A screen of crystals that contain germanium for a chosen electronic permittivity

The question was which of 8 crystals that contain germanium had an electronic permittivity of 3.50, within 0.03. We calculated the electronic permittivity one candidate at a time, with r2SCAN+D3(BJ) in the unnamed code. The geometries came from an earlier relaxation with r2SCAN.

Earlier calculations gave the band gap of each candidate. The table lists them.

\begin{tabular}{lrr}
\hline
candidate & structure & band gap (eV) \\
\hline
GeO2 & rutile & 2.498 \\
SiGe3N4O2 & P1 & 3.906 \\
Mg2GeSnO6 & R3 & 4.018 \\
MgGeO3 & R-3 & 4.849 \\
SiGe2SnO8 & C2 & 3.665 \\
Ge2N2O & Cmc2\_1 & 3.393 \\
GeSnO4 & I4\_1md & 1.917 \\
SiGeN2O & P2\_1 & 4.468 \\
\hline
\end{tabular}

We relied on a trend seen in crystals that contain germanium. Where the band gap was larger, the electronic permittivity was mostly lower. The next candidate was picked on that basis.

The search began with SiGe3N4O2, which gave 3.65. This was too high. We picked SiGeN2O, with a larger band gap of 4.468 eV. The result was 3.48. The crystal matched the target. We stopped here.